Crystals that contain sulfur: screening for a target minimum direct gap

We calculate the minimum direct gap of 11 crystals that contain sulfur one by one with WC in SIESTA 5.4.2 until one reaches 0.999 eV within 0.060 eV. The crystal structures come from an earlier relaxation with PBE.

The table below lists the mean atomic mass of each candidate, which is already known.

```
candidate          mean atomic mass (u)
Pb2SeS (P4/mmm)                  131.36
Al2SeS (Pmn2_1)                   41.25
Zn4CdTeS4 (R3m)                   62.98
Mg3TeSeS (P3m1)                   51.92
SnPS3 (P2_1/c)                    49.17
PdSeS (Pca2_1)                    72.48
Mg3HgSeS3 (P3m1)                  56.08
TlPt2S3 (P-3m1)                  115.12
Pb3SeS2 (Imm2)                   127.45
In2SeS (Pmn2_1)                   85.17
Mg5Hg3Se4S4 (R3m)                 72.96
```

For crystals that contain sulfur, earlier results show that the minimum direct gap mostly falls as the mean atomic mass rises, with a higher mean atomic mass giving a smaller minimum direct gap. This steers the search.

1. For Pb2SeS, the first candidate, we get 0.367 eV.
2. The last value lies below the target, so the next candidate needs a lower mean atomic mass. We choose TlPt2S3 (115.12 u), which gives 0.975 eV.

This crystal meets the criterion, and the search closes.